This section determines the biaxial strain in the (001) plane at which the density of MgSc2V2Cd (Cmmm) equals 4.849 g/cm³ to within 0.004 g/cm³, using PBEsol calculations in Quantum ESPRESSO. Runs can be performed at 0, +0.8, +1.6 and +2.4 % and at no other settings.

Starting at 0 %, the calculation returns 4.881 g/cm³. The current value is too high. It is known that stretching a crystal usually lowers its density. The search therefore moves to +0.8 %, which yields 4.850 g/cm³. The result is within the tolerance, so the search is complete after two runs.